## Crystals of the WC type screened for a target minimum optical phonon frequency

Which of 12 crystals of the WC type has a minimum optical phonon frequency of 546.6 cm⁻¹, to within 20.0 cm⁻¹? Candidates are calculated one after another with LDA in SIESTA. The mean nearest-neighbour distance of each candidate is known from earlier calculations and is listed below.

```
candidate,mean nearest-neighbour distance (Å)
CoAg,2.6492
TaC,2.2412
ZrHf,3.0907
NiAg,2.6461
TiAl,2.8139
NbC,2.2503
ZrS,2.5989
MoN,2.1606
NbN,2.2086
WN,2.1732
MoC,2.1741
RuMo,2.6982
```

For crystals of the WC type, previous results show a tendency for the minimum optical phonon frequency to be lower where the mean nearest-neighbour distance is larger. This is used to guide the search. NbC is taken as the starting candidate, and its minimum optical phonon frequency is found to be 523.1 cm⁻¹. This lies below the target. With its smaller mean nearest-neighbour distance of 2.2086 Å, NbN is calculated next and gives 540.8 cm⁻¹. This lies within the tolerance around the target of 546.6 cm⁻¹, so this crystal is the one sought. The search required two runs.